**Adjustment of the Young's modulus of Cd6SeS5 (Cm) by variation of the share of S replaced by Te**

Sought is the share of S replaced by Te at which Cd6SeS5 (Cm) has a Young's modulus of 57 GPa (within 1 GPa). Calculations with Stillinger-Weber in LAMMPS 22 Jul 2025 are used for this. No settings other than 40, 60, 80 and 100 % are accessible for the runs.

The search is started at 100 %, where 55 GPa results.

Too low a value was returned by the first run, made at an extreme setting. This left settings on a single side, of which 60 % was taken next. It gave 66 GPa.

As the target is bracketed by 60 % and 100 %, the run at 80 % is made next. It gives 60 GPa.

The target of 57 GPa could not be met within the tolerance. It lies between the results for 80 % and 100 %, two neighbouring settings, of which 100 % comes closer with 55 GPa. Interpolating linearly between the two results, 57 GPa is reached at about 92 %.

All runs described above are listed in the table below, in the order in which they were carried out.

| share replaced (%) | Young's modulus (GPa) |
|---|---|
| 100 | 55 |
| 60 | 66 |
| 80 | 60 |